On the biaxial strain in the (0001) plane required for a prescribed elastic constant C11 of ZnBeS2 (P3m1)

This section determines the biaxial strain in the (0001) plane at which the elastic constant C11 of ZnBeS2 (P3m1) equals 152.8 GPa to within 2.0 GPa, using PBEsol calculations in Quantum ESPRESSO. Calculations can be carried out only at -3, -1.5, 0, +1.5 and +3 %.

The initial run is made at 0 % and yields 142.6 GPa.

As the result is too low and its dependence on the setting is not yet known, a second run follows at −1.5 %, which yields 153.4 GPa.

This value meets the target of 152.8 GPa within the tolerance, and no further run is needed.